The target here is a density of 5.609 g/cm³ for CoPd2RuSi8 (P4mm), accepted within 0.008 g/cm³. Runs at different values of the biaxial strain in the (001) plane are calculated with PBEsol in Quantum ESPRESSO 7.5 until one meets it. The set of settings for which runs can be carried out is fixed to -3, -1.5, 0, +1.5 and +3 %.

At 0 %, the first calculation gives 5.652 g/cm³. The current result is too high. Since stretching a crystal usually lowers its density, the next setting is chosen on the side that corrects this, which is +3 %. It gives 5.579 g/cm³. A linear estimate from the last two results places the target near +1.8 %. The next run is therefore at +1.5 %, the closest setting available, and it gives 5.607 g/cm³. That is close enough to the target of 5.609 g/cm³, and the search stops after three runs.